Of 8 crystals that contain germanium, the one whose minimum direct gap equals 4.3 eV to within 0.1 eV is to be identified. Calculations are done singly, with r2SCAN+rVV10 using the unnamed code. For each candidate, the mean nearest-neighbour distance is available from earlier work and is summarised here.

| candidate | structure | mean nearest-neighbour distance (Å) |
|---|---|---|
| PbGeO3 | R32 | 2.018 |
| Sc2GeTe4 | R-3m | 2.888 |
| Ca2ZrGeO6 | Amm2 | 1.961 |
| HfGeSn2O8 | Pm | 1.974 |
| GeSnSe2 | Pmc2_1 | 2.599 |
| Ga2GeSb2S7 | P3m1 | 2.554 |
| SrGeO3 | R32 | 2.019 |
| Ge2CO6 | C222 | 1.532 |

Among crystals that contain germanium, a larger mean nearest-neighbour distance has in earlier results mostly gone with a smaller minimum direct gap, and the selection is made accordingly.

The first calculation, for Ca2ZrGeO6, yielded 4.1 eV.

The result falls short of the target. The next candidate is therefore Ge2CO6, whose mean nearest-neighbour distance is smaller at 1.532 Å. Its result was 4.3 eV.

The result matches the target of 4.3 eV, so this is the crystal that was looked for. The search took two runs.